Finding the pressure that gives SiGe (zinc blende) a chosen density

The question is what pressure brings the density of SiGe (zinc blende) to 3.995 g/cm³, give or take 0.004 g/cm³. It is settled by Tersoff calculations in LAMMPS 22 Jul 2025. Calculations are limited to 0, 0.5, 1, 1.5 and 2 GPa.

The search begins at 0 GPa, which gives 3.931 g/cm³. The value so far is too low. Since pressure raises the density, the next setting is 0.5 GPa, on the side this points to. It gives 3.954 g/cm³. On a linear estimate the target lies at about 1.39 GPa. The nearest setting that can be used is 1.5 GPa. It gives 3.997 g/cm³. The result is within the tolerance. The search is complete after three runs.

The runs so far, listed in the order in which they were carried out.

```
pressure (GPa)	density (g/cm³)
0	3.931
0.5	3.954
1.5	3.997
```